### Finding a target bulk modulus among crystals that contain cadmium

In this exercise I search 11 crystals that contain cadmium for a bulk modulus of 44.3 GPa, within 1.0 GPa, calculating one candidate at a time with Stillinger-Weber in LAMMPS. From earlier calculations I already know the mean nearest-neighbour distance of every candidate:

| candidate | structure | mean nearest-neighbour distance (Å) |
|---|---|---|
| ZnCd7Te8 | P3m1 | 2.77 |
| ZnCdHgS3 | Cm | 2.41 |
| ZnCdHg4Se6 | Cm | 2.56 |
| Cd6SeS5 | P-4m2 | 2.54 |
| ZnCd2HgSe4 | P-4m2 | 2.57 |
| Zn2Cd3TeS4 | I-4m2 | 2.46 |
| Zn7CdTe4Se2S2 | Pm | 2.51 |
| CdHg4S5 | P3m1 | 2.53 |
| Cd6Te5Se | Cm | 2.74 |
| Cd5TeSe2S2 | Imm2 | 2.58 |
| Zn4CdTe4Se | Imm2 | 2.59 |

Among crystals that contain cadmium, earlier results show that a larger mean nearest-neighbour distance mostly comes with a lower bulk modulus. So I use the mean nearest-neighbour distance to decide which candidate to try.

1. The first candidate is CdHg4S5, and its bulk modulus comes out as 67.0 GPa.
2. This is too high, so I take a crystal with a larger mean nearest-neighbour distance next: ZnCd7Te8, whose mean nearest-neighbour distance is 2.77 Å. It gives 44.2 GPa.

This is the crystal I was after, which ends the search.